Finding the thickness of a film with (100) faces that gives GeO2 (rutile) a desired minimum direct gap

At which thickness of a film with (100) faces does the minimum direct gap of GeO2 (rutile) come to 2.442 eV, within a tolerance of 0.020 eV? To answer this, a series of PBEsol calculations was run in the unnamed code. Calculations are available only at 6.6, 8.9, 11.1 and 13.3 Å, so the answer can be given only in terms of these settings.

Starting at 11.1 Å, the first run returns 2.076 eV.

This is too low, and a single run does not show in which direction the setting should move, so a second run is made at 6.6 Å, giving 2.440 eV. Since this agrees with the target of 2.442 eV within the tolerance, no further runs are needed.